## Finding the share of Ge replaced by Si that gives Ge3N4 (I-43d) the wanted band gap

For Ge3N4 (I-43d), we search for the share of Ge replaced by Si that gives a band gap of 3.9 eV, within 0.1 eV. Each run uses PBEsol in SIESTA. We pick the answer from 0, 33.3, 50, 83.3 and 100 %, because those are the only settings we can run.

Our first run uses 83.3 % and returns 3.5 eV.
Since the value is too low and one point gives no direction, we add a run at 50 %, which yields 3.0 eV.
We move away from the target, so the next run goes the other way, to 100 %, and yields 3.9 eV.
The result falls within the tolerance, and we stop after three runs.